Among 8 crystals of space group R3m, a crystal with a maximum zone-centre phonon frequency without LO shift of 701.0 cm⁻¹, within 20.0 cm⁻¹, was sought. Candidates were calculated one after another with MACE-MPA-0 in MACE.

The table below lists the bulk modulus of the candidates, as obtained in earlier calculations.

```
candidate     bulk modulus (GPa)
HfTa2NbC4                    344
B5P4N                        173
Co2PdRu2Si10                 162
Al3Ga2As3P2                   82
ZrNbSiC                      148
AlGa7P6N2                     89
Ga2In5Sb7                     43
SrTiNi2Sb2                    68
```

The choice was guided by earlier results for crystals of space group R3m, in which a higher bulk modulus mostly went with a higher maximum zone-centre phonon frequency without LO shift.

Starting with Ga2In5Sb7, the maximum zone-centre phonon frequency without LO shift was found to be 190.9 cm⁻¹.

As the result lay below the target, HfTa2NbC4 was taken next for its higher bulk modulus of 344 GPa, and it gave 687.9 cm⁻¹.

The search therefore ended with this crystal, which came within the tolerance of the target.